We want the pressure at which the lattice parameter c of La2YTi3O9 (P-3m1) comes to 6.776 Å, give or take 0.005 Å. Calculations with PBE in VASP 6.6.1 should tell us. The settings available for runs are 0, 2, 4, 6 and 8 GPa, and only those.

At 0 GPa, the first result is 6.798 Å.

So far the result is too high. We know that pressure usually shortens the lattice parameters, so that points to 2 GPa as the next setting. It gives 6.774 Å.

Good enough: it is inside the tolerance band around 6.776 Å, so no further runs are needed.

Interpolated between runs, the setting for exactly 6.776 Å comes to about 1.83 GPa.